The question is which of 13 crystals that contain iron has a net spin moment per atom of 1.11 μB. A tolerance of 0.06 μB is allowed. Each candidate is calculated one at a time with PBEsol in FLEUR. The table gives the density of states near the Fermi level for each candidate. These values come from earlier calculations.

<table>
<tr><th>candidate</th><th>structure</th><th>DOS within 0.2 eV of the Fermi level (states/eV per atom)</th></tr>
<tr><td>In2FeCu4W</td><td>R-3m</td><td>0.847</td></tr>
<tr><td>MnFeGe4</td><td>I422</td><td>0.540</td></tr>
<tr><td>FeCo2Pt3</td><td>P4/mmm</td><td>1.017</td></tr>
<tr><td>MnFeCoNi5</td><td>Pmmm</td><td>0.805</td></tr>
<tr><td>AlFeCoNi</td><td>P4mm</td><td>0.894</td></tr>
<tr><td>MnFeNi3Pd3</td><td>Amm2</td><td>0.678</td></tr>
<tr><td>Mn2FeNi</td><td>P4/mmm</td><td>1.003</td></tr>
<tr><td>MnFe3</td><td>R-3m</td><td>1.169</td></tr>
<tr><td>Fe2Co3Pd</td><td>P3m1</td><td>1.050</td></tr>
<tr><td>MnFeNi3Pd3</td><td>P-4m2</td><td>0.717</td></tr>
<tr><td>Fe4Ni</td><td>Fmmm</td><td>1.085</td></tr>
<tr><td>FePd3</td><td>Cu3Au type</td><td>0.849</td></tr>
<tr><td>FeCo3</td><td>P4/mmm</td><td>1.068</td></tr>
</table>

Earlier results for crystals that contain iron show a pattern. Those with a higher density of states near the Fermi level mostly have a larger net spin moment per atom. This guides the choice.

1. The first calculation is for MnFe3. It yields 1.76 μB.
2. Too high. The next candidate needs a lower density of states near the Fermi level. We take AlFeCoNi, at 0.894 states/eV per atom. The result is 1.10 μB.

This crystal is the one we were looking for. The search ends.